Which of 10 crystals of space group P2 has a band gap on the k-point mesh of 2.11 eV, within 0.10 eV? The band gap on the k-point mesh is calculated with PBE+U in VASP 6.6.1, one candidate at a time. A gap below 0.1 eV counts as zero.

The formation energy of each candidate is known from earlier calculations and is listed below.

```
candidate	formation energy (eV/atom)
HfNb2NiO8	-2.99
Li4VF8	-3.13
VAgTe3O12	-1.42
Ga7NiBi4O18	-1.96
LiCr3O6	-2.10
NaMn6TlO12	-1.84
LiVTe3O12	-1.64
Li4TaFe3O8	-2.27
V2Al2Fe2O9	-2.35
ZrNb2NiO8	-2.96
```

For crystals of space group P2, earlier results link a higher formation energy to a smaller band gap on the k-point mesh in most cases. The choice of the next candidate follows this trend.

The first candidate is VAgTe3O12, with a band gap on the k-point mesh of 0.00 eV.

Too low, so the search moves to a lower formation energy. The choice is Li4TaFe3O8, with −2.27 eV/atom, which gives 2.13 eV.

This is the crystal that was looked for, and the search stops here.